Using VASP 6.6.1 with PBEsol, candidates from 13 crystals of the Cu3Au type are calculated one by one until one has a transverse speed of sound of 2.564 km/s within 0.100 km/s. The volume per atom of each candidate is known from earlier calculations, as listed below.

```
candidate	volume per atom (Å³)
Au3Rh	16.1
VRu3	13.3
Mg3In	22.1
VIr3	13.7
Ag3Sn	18.2
RhRu3	13.4
AlCu3	12.0
NiRu3	12.7
Cd3Pb	23.7
Ni3Si	10.4
Pt3Ru	14.6
Fe3Ag	12.6
MgPb3	27.9
```

The choice is guided by earlier results for crystals of the Cu3Au type: where the volume per atom is larger, the transverse speed of sound is mostly lower. With VRu3 as the starting point, the result is 3.706 km/s. Above target, so the search moves to a larger volume per atom: Ag3Sn at 18.2 Å³ gives 1.620 km/s. From the last two results, a straight line points to a volume per atom near 16.0 Å³. Running Au3Rh, at 16.1 Å³, gives 1.344 km/s. Against expectation, Au3Rh lands further from the target. Clearly volume per atom alone does not decide, and the search continues. With the value too low, RhRu3 is tried next for its smaller volume per atom of 13.4 Å³. Result: 4.180 km/s. Drawing a straight line through the last two points suggests a volume per atom of roughly 14.9 Å³, so Pt3Ru (14.6 Å³) is next. It gives 2.494 km/s. The search ends here, after five runs: this crystal meets the target, 2.564 km/s.